At which strain along [0001] under uniaxial stress does AlInCdO4 (R3m) have a maximum zone-centre phonon frequency without LO shift of 659.15 cm⁻¹, within 1.00 cm⁻¹? To find out, we run MACE-MPA-0 calculations in MACE 0.3.16 at several settings. Here the available settings are -1.5, -1, -0.5 and 0 %, and results exist for no others.

Starting at 0 %, the result is 635.33 cm⁻¹. We started at one end of the available settings, and the value there is too low. Only the settings on the opposite side can help, so the next run uses -1 % and yields 651.44 cm⁻¹. The linear estimate from the last two runs is about -1.48 %, so the next run is at the nearest available setting, -1.5 %. It gives 659.59 cm⁻¹. Since this lies within the tolerance of the target value, we stop here, having made three runs in total.